Among 9 crystals of space group P6_3mc, we look for one whose band gap is 2.358 eV, to within 0.090 eV. Each candidate is calculated separately with optB88-vdW, using VASP. The crystal structures were not relaxed with the same method. That step had already been done with PBE. We already know the mean atomic mass of each crystal, and the table gives these values.

| candidate | mean atomic mass (u) |
|---|---|
| TiSiC2 | 25.0 |
| SiC | 20.0 |
| Ti2AlN3 | 27.5 |
| ZrSiC2 | 35.8 |
| LuAuGe | 148.2 |
| AlGa2N3 | 34.7 |
| HfSiC2 | 57.6 |
| NbSiC2 | 36.3 |
| Ge3C | 57.5 |

Among crystals of space group P6_3mc, a higher mean atomic mass has mostly gone together with a smaller band gap in earlier results. This helps us decide which candidate to try next. Our starting candidate is HfSiC2. Its band gap turns out to be 1.063 eV. The result is below the target. We therefore choose a candidate with a lower mean atomic mass, namely TiSiC2 at 25.0 u, and obtain 1.210 eV. We are below the target, and a crystal with a lower mean atomic mass comes next: SiC, at 20.0 u. Its result is 2.377 eV. This crystal is the one we were looking for, so the search ends here.